We want to find the biaxial strain in the (0001) plane at which In3BiO6 (R3) has a density of 7.845 g/cm³, with a tolerance of 0.010 g/cm³. To do this, we run PBEsol calculations in GPAW at several settings. Only a fixed set of settings is available for the runs, namely -1, 0, +1 and +2 %.

At 0 %, the starting point, the calculation yields 7.976 g/cm³.

The result so far is too high. Since stretching a crystal usually lowers its density, the next setting should lie on the side that corrects this, so we ran +2 %, which gave 7.848 g/cm³.

That is close enough to the target of 7.845 g/cm³, and no further runs were needed. In total the search took two runs.